We want the volume per atom of Ti3NbO8 (C2/m) to come to 10.57 Å³, give or take 0.02 Å³, and we look for the biaxial strain in the (100) plane that does this. Each run is a PET-MAD-S 1.6 calculation in UPET 0.3.1. Our choice is restricted to -2.4, -1.2, 0, +1.2 and +2.4 %, because these are the only settings at which a run can be done.

The first run, at 0 %, gives 10.78 Å³. At this point the value is too high. Recall that stretching a crystal usually gives it more volume. Following this, we move to -1.2 %, which gives 10.69 Å³. A linear estimate from the last two runs puts the target near -2.8 %. We run at -2.4 %, the closest available setting, and get 10.58 Å³. This matches the target of 10.57 Å³ within the tolerance, so the search stops after three runs.